The question is at which biaxial strain in the (0001) plane the band gap of Ga3AlN4 (R-3m) reaches 1.12 eV, within 0.01 eV. Calculations with PBE in VASP 6.6.1 answer it. Runs are available only at the following settings: -0.75, 0, +0.75 and +1.5 %.

A first calculation at -0.75 % yields 1.16 eV.

The opening run used the extreme setting at one end. Its value lay above the target. The remaining candidates all lie on one side of it. Of these, +0.75 % comes next. It yields 1.01 eV.

A straight line through the two latest points reaches the target at roughly -0.35 %. The setting 0 % comes closest. The run there gives 1.11 eV.

The tolerance is met. The search is complete after three runs.